Sequential PBEsol calculations in the unnamed code are used to identify, among 9 crystals that contain arsenic, a crystal with a transverse speed of sound of 2.989 km/s within 0.040 km/s.

From earlier calculations, the candidates have the following volumes per atom:

| candidate | volume per atom (Å³) |
|---|---|
| GaIn2As3 (P3m1) | 26.358 |
| GaIn5As2P4 (P1) | 25.296 |
| Zn3In3As2PTe3 (Cm) | 27.600 |
| Al5SbAs3P (R3m) | 23.516 |
| MgSiAsP (I2_12_12_1) | 21.942 |
| Al4GaInAs2P4 (C2) | 21.922 |
| Al2In4As5P (P3m1) | 25.836 |
| AlIn2As2P (Cm) | 25.297 |
| In5AsP4 (I-4) | 25.914 |

The selection is guided by earlier results for crystals that contain arsenic: in these, the transverse speed of sound mostly falls as the volume per atom rises.

For Al2In4As5P, the first candidate, the calculated transverse speed of sound is 2.477 km/s. The value falls short of the target. Al5SbAs3P, whose volume per atom is smaller at 23.516 Å³, is calculated next. It gives 3.229 km/s. This is above the target, so the next candidate has a larger volume per atom: GaIn5As2P4, with a volume per atom of 25.296 Å³. It gives 2.550 km/s. The search concludes with a negative result. From the values obtained and the guiding rule, the volume per atom of the sought crystal is bounded by 23.516 Å³ and 25.296 Å³. No untried candidate falls between these bounds. The closest result, 3.229 km/s, was obtained for Al5SbAs3P, after three runs in total.